# Searching among crystals that contain selenium for a crystal with a given density of states near the Fermi level

Question: which of these 11 crystals that contain selenium reaches a density of states near the Fermi level of 0.41 states/eV per atom, within 0.01 states/eV per atom? I answer it by calculating candidates one by one with v2-sregTM in VASP 6.6.1. I took the crystal structures from earlier relaxations with r2SCAN+D3(BJ). The table lists the mean atomic mass, which I already have for all candidates.

| candidate | structure | mean atomic mass (u) |
|---|---|---|
| NbPt2Te3Se3 | P3m1 | 122.5 |
| GaSe | P6_3/mmc | 74.3 |
| VPt2Te3Se3 | P3m1 | 117.9 |
| TiSe2 | P6_3/mmc | 68.6 |
| TaPt2Te3Se3 | P3m1 | 132.3 |
| TaPtSe4 | P-3m1 | 115.3 |
| TiTaSe4 | P-3m1 | 90.8 |
| GaSe | rock salt | 74.3 |
| ZrTaSe4 | P-3m1 | 98.0 |
| TaSnSe4 | P-3m1 | 102.6 |
| HfTaSe4 | P-3m1 | 112.6 |

Earlier results for crystals that contain selenium show that those with a higher mean atomic mass mostly have a higher density of states near the Fermi level. I use this to choose the next candidate.

For TaSnSe4, my first candidate, I obtain 0.37 states/eV per atom. Too low. I move to a higher mean atomic mass and choose NbPt2Te3Se3 (122.5 u), which gives 0.47 states/eV per atom. Linear estimate: a mean atomic mass of about 110.6 u. Among the remaining crystals HfTaSe4 is closest, with 112.6 u, and I find 0.41 states/eV per atom. With this I have found the crystal for the target of 0.41 states/eV per atom after three runs.